To identify, among 10 crystals that contain arsenic, a crystal with a maximum zone-centre phonon frequency without LO shift of 698.1 cm⁻¹ to within 10.0 cm⁻¹, SevenNet-0 calculations in SevenNet are carried out for one candidate after another.

The table below lists the bulk modulus of each candidate, taken from calculations carried out previously.

| candidate | bulk modulus (GPa) |
|---|---|
| Al3BSb2As2 (Pmm2) | 67.36 |
| Ga3In3SbAs5 (Pm) | 45.16 |
| Ca2Al3As3 (P4mm) | 51.16 |
| InAs (wurtzite) | 39.79 |
| In2AsP (P3m1) | 51.27 |
| AlGa2As2P (Pm) | 68.10 |
| Al5AsP2N2 (R3m) | 93.52 |
| Al4As3P (Amm2) | 76.85 |
| Al4AsP3 (Cm) | 86.02 |
| Al3As2P (I-4m2) | 76.72 |

For crystals that contain arsenic, previous results indicate that the maximum zone-centre phonon frequency without LO shift tends to be higher when the bulk modulus is higher. This tendency informs which candidate is tried. Starting with AlGa2As2P, one obtains a maximum zone-centre phonon frequency without LO shift of 355.1 cm⁻¹. The next candidate, Al5AsP2N2, has a higher bulk modulus, namely 93.52 GPa, since the last result was too low. Its value is 692.4 cm⁻¹. The target of 698.1 cm⁻¹ is matched to within the tolerance, and the search among the crystals stops here.